The question is at which pressure the lattice parameter c of Ta3Nb5N8 (Pm) reaches 5.829 Å, within 0.004 Å. I approached it with PBEsol calculations in the unnamed plane-wave code. Runs are possible at 0, 4, 8 and 16 GPa and at no other settings.

At 4 GPa, the calculation gives 5.889 Å.

At this point the result is too high. It is known that pressure usually shortens the lattice parameters, so the search moves to 8 GPa. This gives 5.868 Å.

Drawing a straight line through the two most recent points puts the target near 15.4 GPa, so the next run is at 16 GPa, the closest setting available, and it yields 5.829 Å.

This meets the target within the tolerance. The search is complete after three runs.